### Pressure needed to reach a target mean nearest-neighbour distance in BaMnSbF (P4/nmm)

The task is to find the pressure at which BaMnSbF (P4/nmm) has a mean nearest-neighbour distance of 2.6281 Å, to within 0.0040 Å. The calculations use r2SCAN in VASP 6.6.1. The data set covers the settings 0, 2, 4 and 8 GPa and no others.

Run one is made at 0 GPa. It gives 2.7129 Å. The value so far is too high. Since pressure usually brings the atoms closer together, the next setting to try is 2 GPa, which gives 2.6875 Å.

A linear estimate from the last two results puts the target near 6.7 GPa. We run the closest available setting, 8 GPa, and obtain 2.6286 Å. This meets the target within the tolerance, and the search stops after three runs.

Each run mentioned above appears in the table below, listed in the order of execution.

| pressure (GPa) | mean nearest-neighbour distance (Å) |
|---|---|
| 0 | 2.7129 |
| 2 | 2.6875 |
| 8 | 2.6286 |